Search over biaxial strain in the (001) plane for a chosen density of MgZrO3 (Cm)

Calculations with r2SCAN in VASP 6.6.1 are used to find the biaxial strain in the (001) plane at which MgZrO3 (Cm) has a density of 4.624 g/cm³, within 0.010 g/cm³. Runs are available only at the following settings: -3.6, -2.4, -1.2 and 0 %.

The search starts at 0 %, where the result is 4.504 g/cm³. The current value is too low. Since stretching a crystal usually lowers its density, the next run uses -1.2 %, which gives 4.564 g/cm³.

From the last two runs, a linear estimate places the target at about -2.4 %. At -2.4 %, the nearest setting available, the result is 4.628 g/cm³. This is within the tolerance of the target, and the search ends after three runs.